Runs with HSE06 in VASP determine at which thickness of a film with (11-20) faces the electron affinity of GaBN2 (P3m1) comes to 2.47 eV, within 0.03 eV. The available settings are limited to 4.3, 5.7, 7.2 and 8.6 Å.

Starting at 4.3 Å gives 3.11 eV.

Run one, at the limit of the range, gave too high a value, which leaves the settings on one side. Of these, 7.2 Å is next and yields 2.55 eV.

Going further, to 8.6 Å, gives 2.45 eV.

The result is within the tolerance, and the search stops.